## Targeting a given band gap within crystals that contain indium

To find a crystal with a band gap of 0.182 eV within 0.030 eV among 14 crystals that contain indium, candidates are calculated one after another with LDA in GPAW. Before these calculations, the geometries were relaxed with PBE+D3(BJ).

The table gives the known mean atomic mass of every candidate.

| candidate | structure | mean atomic mass (u) |
|---|---|---|
| In2SeS | C2/m | 85.17 |
| Ga3InS4 | P3m1 | 56.53 |
| In4Se3S | Cm | 91.03 |
| AlGa4In3Te8 | P3m1 | 104.45 |
| In2SeS | P3m1 | 85.17 |
| In2SeS | P2_1/m | 85.17 |
| InBiSe | P3m1 | 134.26 |
| GaInSe2 | Pm | 85.62 |
| GaIn2SeS3 | P3m1 | 67.79 |
| GaInS2 | R3m | 62.17 |
| In4PbTe7 | P-3m1 | 129.97 |
| InB5P2N4 | P3m1 | 23.90 |
| Ga3InTe4 | P3m1 | 104.30 |
| GaInS2 | P-3m1 | 62.17 |

Earlier results for crystals that contain indium show that those with a higher mean atomic mass mostly have a smaller band gap, and this guides the choice of candidates. For InBiSe, the first candidate, the result is 0.000 eV. With the result below the target, the search moves to a lower mean atomic mass and takes In4PbTe7 (129.97 u), which gives 0.000 eV. The value is too low, which points to a lower mean atomic mass. The next candidate, Ga3InTe4 at 104.30 u, gives 0.000 eV. The next candidate, In4Se3S, has a lower mean atomic mass of 91.03 u, chosen because the last result was too low. Its result is 0.158 eV. With this result the crystal sought is found, and no further candidates are examined.